We look for the biaxial strain in the (010) plane at which ZnCdSi2O6 (Cm) has a density of 5.45 g/cm³, within 0.01 g/cm³. The runs use PET-OMat-S in UPET. Runs can be carried out at -1.5, -0.75, 0, +0.75 and +1.5 % and at no other setting.

At -0.75 %, the first run yields 5.57 g/cm³.

The last result is too high, and stretching a crystal usually lowers its density. Accordingly, 0 % is tried next. It yields 5.51 g/cm³.

A line through the last two points meets the target at about +0.75 %. The run at +0.75 %, the nearest setting, yields 5.45 g/cm³.

The result lies within the tolerance, and the search stops here, after three runs.